### Choice of the biaxial strain in the (0001) plane for a given maximum zone-centre phonon frequency without LO shift of TiSe2 (CdI2 type)

We search for the biaxial strain in the (0001) plane that brings the maximum zone-centre phonon frequency without LO shift of TiSe2 (CdI2 type) to 324 cm⁻¹ ± 1 cm⁻¹. All runs use LDA in CP2K 2026.2. The available settings are -1.5, -0.75, 0, +0.75 and +1.5 %. No other settings can be run.

A first calculation at 0 % yields 315 cm⁻¹.

The value is too low, and the direction is not yet known. A run at +1.5 % gives 305 cm⁻¹.

A straight line through the last two runs reaches the target at about -1.35 %. The nearest available setting is -1.5 %. It gives 324 cm⁻¹.

This lies within the tolerance. The search stops here, after three runs.